Using r2SCAN in VASP 6.6.1, we calculate the band gap of 10 crystals of space group C2/m one at a time until one reaches 3.46 eV, within 0.10 eV. All calculations start from crystal structures that were first relaxed with PBEsol. The known mean atomic mass of each candidate is shown below.

| candidate | mean atomic mass (u) |
|---|---|
| MgHfTiO5 | 41 |
| Pt2Te3Se | 142 |
| Bi2Sb2Te3Se3 | 128 |
| Zr8Si7Ge | 62 |
| Sr2MgTeO6 | 42 |
| ZnSiO3 | 28 |
| Y2ScAlN4 | 38 |
| YTlTeS | 113 |
| Ge3Sn4 | 99 |
| AlCo2CuO4 | 34 |

The choice of candidates is guided by earlier results for crystals of space group C2/m, in which a higher mean atomic mass usually came with a smaller band gap.

A first calculation on Bi2Sb2Te3Se3 yields 0.00 eV. Being below the target, this result leads us to ZnSiO3, which has a lower mean atomic mass of 28 u. The calculation returns 3.50 eV. This crystal is therefore the one being looked for, and the search stops.